Task: find the share of Se replaced by Cl that gave SnPb3Se4 (Pm-3m) a lattice parameter a of 6.0678 Å, to within 0.0007 Å. The calculations were done with PBEsol in the unnamed plane-wave code. Only 0, 6.25, 12.5 and 25 % were open to calculation, so the answer had to be chosen from among these values.

The first run, at 12.5 %, gave 6.0770 Å.

As the first value was too high and its trend unknown, a second run was made at 0 %, which gave 6.0680 Å. The value was within the tolerance of the target, which ended the search.